**Finding the right pressure for the band gap of CsPbHCO3 (P-6m2)**

The question was at which pressure the band gap of CsPbHCO3 (P-6m2) reaches 1.036 eV, to within 0.010 eV. I've tried to answer it with WC calculations in GPAW. The crystal structures themselves come from an earlier relaxation with r2SCAN. The set-up only allows runs at 0, 1.5, 3 and 4.5 GPa, so I can't check any intermediate values.

The first run, at 0 GPa, gave 1.122 eV. The first run used a setting at one end of the range, and its result was too high. That leaves only the settings on one side, so I tried 1.5 GPa next, which gave 1.038 eV. That falls within the tolerance, so no further runs were needed.